### Finding the right pressure for a target minimum direct gap of MgZnO2 (P3m1)

Using PBE in GPAW, we search for the pressure that gives MgZnO2 (P3m1) a minimum direct gap of 1.59 eV, within a tolerance of 0.01 eV. In this set of calculations, runs are possible at 0, 2.5, 5, 7.5 and 10 GPa and nowhere in between.

A first run at 0 GPa comes out at 1.51 eV. We started at the edge of the range and landed too low. From here the search can only go one way, so we try 5 GPa. This gives 1.59 eV. This lands close enough to 1.59 eV, and we stop.